The task is to identify which of 14 lead-doped crystals has a change in volume per atom of 1.32 %, within 0.10 %. The change in volume per atom is calculated for one candidate at a time with MACE-MPA-0 in MACE. For each candidate, the distance to the site's neighbours is already known from previous calculations and is listed below.

| candidate | crystal structure | defect | mean distance to neighbours (Å) |
|---|---|---|---|
| LiAgF2 | P3m1 | Pb-doped, cell of 36 atoms | 2.398 |
| Ga2In3As4P | R3m | Pb-doped, cell of 30 atoms | 2.739 |
| MgCu2Sn | P6_3/mmc | Pb-doped, cell of 24 atoms | 3.033 |
| LiIn2Ru | Heusler | Pb-doped, cell of 32 atoms | 2.830 |
| GaIn3N4 | P3m1 | Pb-doped, cell of 32 atoms | 2.300 |
| ZnTe | wurtzite | Pb-doped, cell of 36 atoms | 3.049 |
| InTlTe2 | I4/mcm | Pb-doped, cell of 32 atoms | 3.628 |
| Al4C3 | R-3m | Pb-doped, cell of 28 atoms | 2.143 |
| AlN | rock salt | Pb-doped, cell of 54 atoms | 2.175 |
| MnCo2Sn | Heusler | Pb-doped, cell of 32 atoms | 2.642 |
| InCuO2 | R-3m | Pb-doped, cell of 28 atoms | 2.470 |
| Sc4C3 | I-43d | Pb-doped, cell of 28 atoms | 2.353 |
| GaP | zinc blende | Pb-doped, cell of 32 atoms | 2.662 |
| WMoSi3Ge | P4mm | Pb-doped, cell of 24 atoms | 2.818 |

The selection relies on a trend seen in earlier results for lead-doped crystals: those with a larger distance to the site's neighbours mostly have a smaller change in volume per atom. A first calculation, for Pb-doped Al4C3, gives 4.51 %. To lower the result, the next crystal has a larger distance to the site's neighbours: Pb-doped LiIn2Ru, at 2.830 Å. Its calculation gives 0.92 %. The linear estimate based on the last two results corresponds to a distance to the site's neighbours of approximately 2.753 Å. The next candidate is therefore Pb-doped Ga2In3As4P, with 2.739 Å, which gives 1.31 %. This crystal matches the target of 1.32 % within the tolerance. The search ends after three runs.